To find which of 11 crystals of two elements reaches a longitudinal speed of sound of 5.7 km/s, to within 0.1 km/s, the candidates go through PET-OMat-S calculations in UPET 0.3.1 one at a time. Earlier calculations supply one number per candidate, the volume per atom:

| candidate | volume per atom (Å³) |
|---|---|
| TaNb3 (Fm-3m) | 18.29 |
| AlTe (rock salt) | 25.13 |
| Ag4Pt (R-3m) | 17.12 |
| CoCu3 (Pmm2) | 11.58 |
| In2Pt (I4/mcm) | 21.12 |
| InNi3 (Pmmm) | 13.08 |
| MnFe (CsCl type) | 11.09 |
| SiSn (P6_3mc) | 27.98 |
| NaAs (P2_12_12_1) | 24.91 |
| HfRh3 (Cu3Au type) | 15.27 |
| Ge3Pb (C2/m) | 28.49 |

The search is guided by earlier results for crystals of two elements, in which a larger volume per atom usually came with a lower longitudinal speed of sound.

1. We begin with InNi3. Its longitudinal speed of sound comes out as 4.8 km/s.
2. The value is below the target, so the next choice is MnFe, with a smaller volume per atom of 11.09 Å³, and it gives 6.3 km/s.
3. The last two results, taken along a straight line, suggest a volume per atom of about 11.89 Å³. Among the remaining candidates, CoCu3 with 11.58 Å³ lies closest. Its result is 5.1 km/s.

Across three runs, the results and the guiding rule narrowed the likely volume per atom of the wanted crystal to between 11.09 Å³ and 11.58 Å³. Yet the list of untried candidates holds none in that range. The search therefore closes with MnFe as the closest result, at 6.3 km/s.